The target is a minimum direct gap of 2.43 eV for Al2Ga2Se3S (P3m1), within 0.02 eV. To find the pressure that gives it, runs with HSE06@PBE in GPAW were made. Geometries come from an earlier relaxation with PBE+D3(BJ). For this search, the permitted settings are 0, 1.5, 3 and 6 GPa and no others.

Starting at 0 GPa, the calculation yields 2.38 eV. Because the opening run already used the outermost setting and came out too low, the search could move in one direction only. The next run used 3 GPa, with the result 2.51 eV. Drawing a straight line through the last two results puts the target near 1.2 GPa, so the next run is at 1.5 GPa. It gives 2.43 eV. Since the result falls within the tolerance of the target, the search ends.